Calculations with PET-OMat-S in UPET are used to find the biaxial strain in the (0001) plane that brings the strain normal to the plane of Si3N4 (P31c) to 0.550 %, within 0.050 %. Calculations are available only at the following settings: -1, -0.5, +0.5 and +1 %.

The search begins at +0.5 %, with a result of -0.245 %. Because a crystal that is stretched in a plane usually gets thinner across it and the value so far is too low, -1 % is the setting to try next. It gives 0.564 %. This is within the tolerance, which ends the search after two runs.